Search among crystals of four elements for a crystal with a specified maximum zone-centre phonon frequency without LO shift

Among 8 crystals of four elements, the aim was to find one with a maximum zone-centre phonon frequency without LO shift of 303.54 cm⁻¹ within 10.00 cm⁻¹. The maximum zone-centre phonon frequency without LO shift was calculated for one candidate at a time with PET-OMAD-S in UPET 0.3.1. The table below lists the mean atomic mass, known in advance for each candidate.

```
candidate    structure  mean atomic mass (u)
ZrHf2Ti2N5        Imm2                 61.40
TiCuPtW           P4mm                122.58
YAlIn2N4        I4/mmm                 50.19
Hg2PbTe2Se        Imm2                157.09
Zr3Hf2NbN6        P3m1                 67.30
Mg3ZnHg2S6        P3m1                 60.99
Al4GaIn2Sb7       Imm2                 89.97
AlGa6As5N2          Cm                 60.57
```

For crystals of four elements, previous results indicated that a higher mean atomic mass was mostly accompanied by a lower maximum zone-centre phonon frequency without LO shift. This trend was used to choose the next candidate.

Starting with Zr3Hf2NbN6, we obtained 637.42 cm⁻¹. The value was above the target. A crystal with a higher mean atomic mass, TiCuPtW at 122.58 u, was calculated next and yielded 268.87 cm⁻¹. As the last result was too low, the search moved to a lower mean atomic mass and took Al4GaIn2Sb7 (89.97 u), giving 317.08 cm⁻¹. The search ended without a match. From the results obtained and the rule that guided the search, the mean atomic mass of the wanted crystal was expected to lie between 89.97 u and 122.58 u, but none of the untried candidates fell in that range. The closest result was that of Al4GaIn2Sb7, at 317.08 cm⁻¹.